The target is a basal-plane phonon-limited resistivity at 300 K of 40 μΩ cm, with a tolerance of 1 μΩ cm. We compute candidates from 10 crystals of the NiAs type one after the other, using PBEsol in the unnamed plane-wave code.

Earlier calculations give the Fermi velocity for every candidate, as the following table shows.

```json
[
  {"candidate": "NbRh", "mean Fermi velocity (×10⁵ m/s)": 4.3},
  {"candidate": "ScSe", "mean Fermi velocity (×10⁵ m/s)": 3.7},
  {"candidate": "LaI", "mean Fermi velocity (×10⁵ m/s)": 3.8},
  {"candidate": "AuSn", "mean Fermi velocity (×10⁵ m/s)": 11.4},
  {"candidate": "AlRu", "mean Fermi velocity (×10⁵ m/s)": 5.7},
  {"candidate": "IrSn", "mean Fermi velocity (×10⁵ m/s)": 8.0},
  {"candidate": "NiSn", "mean Fermi velocity (×10⁵ m/s)": 6.9},
  {"candidate": "ZrAs", "mean Fermi velocity (×10⁵ m/s)": 4.2},
  {"candidate": "VP", "mean Fermi velocity (×10⁵ m/s)": 2.4},
  {"candidate": "ScS", "mean Fermi velocity (×10⁵ m/s)": 3.7}
]
```

Among crystals of the NiAs type, a higher Fermi velocity has mostly gone together with a lower basal-plane phonon-limited resistivity at 300 K in earlier results, and the search makes use of this.

We start with AuSn. The calculation gives 10 μΩ cm. This is too low, so we take a crystal with a lower Fermi velocity next: AlRu, whose Fermi velocity is 5.7 ×10⁵ m/s. It gives 27 μΩ cm. To raise the result, we pick ScSe, whose Fermi velocity is lower at 3.7 ×10⁵ m/s. The calculation gives 40 μΩ cm. With its value inside the tolerance around the target of 40 μΩ cm, this crystal completes the search after three runs.